Picking one of the crystals of space group Cmmm to match a shear modulus

Question: which of 9 crystals of space group Cmmm has a shear modulus of 47.92 GPa, within 1.00 GPa? Shear modulus was calculated one candidate at a time with SevenNet-l3i5 in SevenNet. Earlier calculations give the following mean nearest-neighbour distances for the candidates:

```json
[
  {"candidate": "BaSr2Ru3O9", "mean nearest-neighbour distance (Å)": 2.156},
  {"candidate": "LaTaO4", "mean nearest-neighbour distance (Å)": 2.067},
  {"candidate": "HfTiTa2O8", "mean nearest-neighbour distance (Å)": 2.030},
  {"candidate": "ZrTiN", "mean nearest-neighbour distance (Å)": 2.157},
  {"candidate": "YTaO4", "mean nearest-neighbour distance (Å)": 2.040},
  {"candidate": "AlCu2Pt", "mean nearest-neighbour distance (Å)": 2.584},
  {"candidate": "ScTaO4", "mean nearest-neighbour distance (Å)": 2.014},
  {"candidate": "NbRu3O8", "mean nearest-neighbour distance (Å)": 1.986},
  {"candidate": "Co3IrSi8", "mean nearest-neighbour distance (Å)": 2.319}
]
```

Among crystals of space group Cmmm, a larger mean nearest-neighbour distance has mostly gone with a lower shear modulus in earlier results, so the search uses that.

1. I started with Co3IrSi8. Result: 25.57 GPa.
2. That is below target. Next is LaTaO4, with a smaller mean nearest-neighbour distance of 2.067 Å. Result: 53.34 GPa.
3. A straight line through the last two results puts the target at a mean nearest-neighbour distance of about 2.116 Å. The closest remaining candidate is BaSr2Ru3O9 (2.156 Å), which gives 61.64 GPa.
4. The rule of thumb fails for BaSr2Ru3O9: its result is further from the target, so mean nearest-neighbour distance is not all that counts. Since the value is too high, a larger mean nearest-neighbour distance is needed. ZrTiN, with 2.157 Å, gives 48.58 GPa.

This crystal meets the target within the tolerance. Total: four runs.